The task is to find, among 13 films that contain tin, one whose minimum direct gap is 0.50 eV, within 0.08 eV. Candidates are calculated one after another with PBEsol in the unnamed plane-wave code.

We start from the mean nearest-neighbour distance of each candidate, known from earlier calculations:

| candidate | crystal structure | film | mean nearest-neighbour distance (Å) |
|---|---|---|---|
| SrSnS3(010) | Pnma | 3.9 Å | 2.49 |
| Mg2SnS3(010) | Immm | 5.5 Å | 2.53 |
| MoSnO4(110) | I4_1md | 4.7 Å | 1.85 |
| GeSnTe2(11-20) | R3m | 8.6 Å | 2.85 |
| Sn3Te2S(10-10) | P-3m1 | 7.5 Å | 2.80 |
| Ge3Sn3Te3SeS2(010) | Cm | 12.4 Å | 2.62 |
| Ge3SnTe2Se2(010) | Cm | 4.1 Å | 2.64 |
| Be5Sn5Sb4P6(110) | – | 10 Å, Sb at the surface | 2.28 |
| SnSiO4(100) | I-4 | 5.3 Å | 1.70 |
| Ca2SnO4(100) | Pbam | 5.7 Å | 2.11 |
| BeAg2SnSe4(100) | I-4 | 8.8 Å | 2.35 |
| CdSn4Se5(110) | I4/m | 13.2 Å | 2.74 |
| Ag2SnTe2Se(010) | Cmc2_1 | 20.1 Å | 2.65 |

Earlier results for films that contain tin show that those with a larger mean nearest-neighbour distance mostly have a smaller minimum direct gap. We use this to guide the choice.

We start with Ge3SnTe2Se2(010). Its minimum direct gap comes out as 0.81 eV.

The value is above the target. A larger mean nearest-neighbour distance is therefore sought, and CdSn4Se5(110) (2.74 Å) is calculated next, giving 0.53 eV.

This crystal meets the target, and the search ends after two runs.